### Controlling the density of GaAlSb2 (P3m1) through the biaxial strain in the (11-20) plane

Which biaxial strain in the (11-20) plane brings the density of GaAlSb2 (P3m1) to 4.947 g/cm³, within 0.010 g/cm³, was established by successive PET-OMat-S calculations with UPET 0.3.1. Calculations are available only at -4.5, -3, -1.5 and 0 %, so the search is confined to these settings.

The first calculation, at 0 %, gives 4.684 g/cm³. It is known that stretching a crystal usually lowers its density. As the result so far was too low, the search continued with -1.5 %, yielding 4.779 g/cm³. A straight line through the last two results reaches the target at about -4.2 %. The nearest available setting is -4.5 %, which gives 4.948 g/cm³. This is close enough to the target of 4.947 g/cm³, and the search ended after three runs.